I searched for the biaxial strain in the (100) plane that gave ZrTiO4 (P2_1/m) a density of 4.98 g/cm³ within 0.01 g/cm³, calculating each setting with SevenNet-l3i5 in SevenNet. The calculations could only be run at -1.5, -0.75, 0, +0.75 and +1.5 %.

At 0 %, the first result was 4.95 g/cm³.

With the result too low, I used the fact that stretching a crystal usually lowers its density to pick the side of the next step. −0.75 % gave 5.00 g/cm³. In the end there was no suitable setting. The target of 4.98 g/cm³ fell between the results of −0.75 % and 0 %, adjacent settings whose values both lay outside the tolerance. The nearer one was −0.75 %, with 5.00 g/cm³, and a linear estimate placed the target near −0.45 %.